Here the question is which of 14 crystals that contain indium reaches an elastic constant C44 of 59.30 GPa within 4.00 GPa, answered by calculating one candidate at a time with LDA in VASP.

Earlier calculations provide the formation energy of each candidate, as given in the table below.

```
candidate         formation energy (eV/atom)
Al2In3AsP4 (R3m)                     -0.3348
ScIn3O6 (R3)                         -2.4145
In4As3P (P-43m)                      -0.2030
ScInN2 (P4/mmm)                      -1.0993
AgInTe2 (I-42d)                      -0.2079
InBN2 (P-4m2)                        -0.3029
In3AsP2 (P3m1)                       -0.2080
InP (wurtzite)                       -0.2132
InAgAuPd (F-43m)                     -0.2528
AlInO3 (R3c)                         -2.6695
Al2InP3 (P3m1)                       -0.4551
TiInN2 (P4/mmm)                      -0.7718
AlIn4As2P3 (R3m)                     -0.2526
In2SbP (P-4m2)                       -0.1028
```

In earlier results for crystals that contain indium, a higher formation energy usually came with a lower elastic constant C44. Candidates were selected with this in mind. First in line is AgInTe2, yielding 21.80 GPa. Below target. Next is ScInN2, chosen for its lower formation energy (-1.0993 eV/atom), with the result 132.90 GPa. Joining the last two results by a straight line gives an estimated formation energy of about -0.5088 eV/atom, and Al2InP3, with -0.4551 eV/atom, is the closest candidate left. Its result is 36.54 GPa. The linear estimate based on the last two results is a formation energy of about -0.6073 eV/atom. Of the candidates not yet calculated, TiInN2 (-0.7718 eV/atom) lies nearest and yields 99.32 GPa. No crystal meeting the criterion was found. Taken together, the computed results and the search rule place the required formation energy between -0.7718 eV/atom and -0.4551 eV/atom, and none of the candidates not yet computed lies in this window. The nearest value obtained was 36.54 GPa, for Al2InP3.